A crystal with the target net spin moment per atom among crystals that contain lanthanum

To find which of 13 crystals that contain lanthanum has a net spin moment per atom of 1.18 μB within 0.02 μB, I calculated the candidates one by one with LDA in CP2K 2026.2. All calculations used structures that had previously been relaxed with PBEsol.

The density of states near the Fermi level of each candidate is known from earlier calculations and is listed below.

| candidate | structure | DOS within 0.2 eV of the Fermi level (states/eV per atom) |
|---|---|---|
| LaFeO3 | cubic perovskite | 0.431 |
| LaMnSi | P4/nmm | 0.805 |
| LaVO3 | cubic perovskite | 0.532 |
| LaCo5 | P6/mmm | 1.548 |
| La2MnCrS6 | Fm-3m | 0.330 |
| La2VMnS6 | Fm-3m | 0.604 |
| La2FeP2Se | P-6m2 | 0.635 |
| La2NiSiO6 | P4/mmm | 0.162 |
| La2TiFeO6 | R-3 | 0.342 |
| LaCrAsO | P4/nmm | 0.340 |
| LaMnGe | P4/nmm | 0.875 |
| La2MnFeO6 | R-3 | 0.304 |
| La2MnAlO6 | C2/m | 0.171 |

Among crystals that contain lanthanum, a higher density of states near the Fermi level has mostly gone with a larger net spin moment per atom in earlier results, and I chose candidates accordingly. The net spin moment per atom of La2VMnS6, the first candidate, is 0.52 μB. Since the result falls short of the target, the next candidate has a higher density of states near the Fermi level. I took LaCo5 (1.548 states/eV per atom) and obtained 1.17 μB. That is within the tolerance of the target, and I stopped the search at this crystal.